## Finding the biaxial strain in the (001) plane at which MgO2 (Pa-3) reaches a target volume per atom

We sought the biaxial strain in the (001) plane at which the volume per atom of MgO2 (Pa-3) reaches 9.038 Å³, within 0.030 Å³, using LAK calculations in VASP. Within this study, runs can be made at -4.5, -3, -1.5 and 0 % and at no other setting.

We started at 0 %, which gives 9.446 Å³. At this stage the result was too high. It is known that stretching a crystal usually gives it more volume, so -1.5 % was chosen next, giving 9.248 Å³. Linear estimation from the last two results places the target near -3.1 %, so we ran -3 %, which yields 9.058 Å³. The result agrees with the target of 9.038 Å³ within the tolerance, so the search stopped here.